# Selecting a crystal from crystals of space group R3m that contain selenium by its density

The aim is to find which of 11 crystals of space group R3m that contain selenium has a density of 6.6 g/cm³, within 0.1 g/cm³. The density is calculated for one candidate at a time, with PET-OMat-S+D3(BJ) in UPET.

The candidates and their known mean atomic masses are listed below.

\begin{tabular}{lr}
\hline
candidate & mean atomic mass (u) \\
\hline
Tl8Te2SeC4S & 128.1 \\
ScSbTeSe2 & 90.5 \\
ScAsTeSe2 & 81.1 \\
Cd4Te2SeS & 102.0 \\
LiScTeSe & 64.6 \\
Cd5TeSe2S2 & 91.2 \\
ScBiTeSe2 & 107.9 \\
YAgTeSe & 100.8 \\
Hg7Se2S5 & 123.0 \\
TaCu3TeSe3 & 92.0 \\
GaSbTeSe2 & 95.4 \\
\hline
\end{tabular}

Among crystals of space group R3m that contain selenium, a higher mean atomic mass mostly goes with a higher density, as earlier results show. The search uses this to choose the next candidate.

The first candidate is Hg7Se2S5. Its density comes out as 7.6 g/cm³. Since the result is too high, ScBiTeSe2 is chosen next for its lower mean atomic mass of 107.9 u. It yields 6.7 g/cm³. This crystal is therefore the one that was sought.